### Searching crystals that contain oxygen for a chosen band gap

One by one, 10 crystals that contain oxygen can be calculated with r2SCAN in VASP. The question is which of them has a band gap of 4.20 eV, within 0.20 eV.

For each candidate, the table below gives its mean atomic mass, which is known beforehand.

```
candidate  structure  mean atomic mass (u)
InH3O3           R-3                  23.7
Al2O3           Pnnm                  20.4
SiO2           Pn-3m                  20.0
HfO2          rutile                  70.2
Be2TeO          P3m1                  40.4
MnO             R-3m                  35.5
SiO2            Ima2                  20.0
HfO2          P2_1/c                  70.2
Al5HO8        P6_3mc                  18.9
K3OF           Pm-3m                  30.5
```

Within crystals that contain oxygen, earlier results link a higher mean atomic mass to a smaller band gap in most cases. That link steers the choice.

1. The search starts with Al5HO8, whose band gap turns out to be 5.97 eV.
2. That is too high, so the next candidate should have a higher mean atomic mass: K3OF, at 30.5 u. It gives 1.24 eV.
3. A straight-line estimate from the last two runs calls for a mean atomic mass of around 23.2 u. Next comes InH3O3, the nearest remaining candidate at 23.7 u, which gives 3.57 eV.
4. A linear estimate from the last two results points to a mean atomic mass near 21.9 u. The closest remaining candidate is Al2O3, with 20.4 u, and its result is 4.12 eV.

This crystal meets the target, and the search stops here.